Sought: the pressure that brings the mean nearest-neighbour distance of Ba3Ti2SnO9 (P4/mmm) to 2.1202 Å, within 0.0050 Å. Each run uses rigid-ion Morse in LAMMPS 22 Jul 2025. Only the settings 0, 4, 8 and 16 GPa are available for calculation, and no values in between can be run.

The search begins at 0 GPa, with a result of 2.1680 Å. It is known that pressure usually brings the atoms closer together. Because the current value is too high, the next run used 4 GPa and obtained 2.1515 Å. Drawing a straight line through the last two results puts the target near 11.6 GPa. The run at 8 GPa, the nearest setting, gives 2.1368 Å. By a straight line through the last two runs, the target lies at about 12.5 GPa. Taking the nearest setting, 16 GPa, the result is 2.1109 Å. No available setting meets the tolerance. The target of 2.1202 Å falls between the results of the adjacent settings 8 GPa and 16 GPa, with 16 GPa the closer at 2.1109 Å. By linear interpolation the target would be reached at about 13.1 GPa.